Finding the pressure that gives CdH6C2 (P2_1/c) a target minimum optical phonon frequency

At which pressure does the minimum optical phonon frequency of CdH6C2 (P2_1/c) come to 35.83 cm⁻¹, within 0.60 cm⁻¹? Calculations with rVV10 in the unnamed code answer this. Results are available for 0, 2, 4 and 6 GPa, and nowhere in between.

Starting at 0 GPa gives a value of 26.05 cm⁻¹.

Starting from an end of the range produced a value that was too low, so all remaining candidates lie on one side. Next in line is 2 GPa, with a result of 35.55 cm⁻¹. This is within the tolerance, so the search ends here.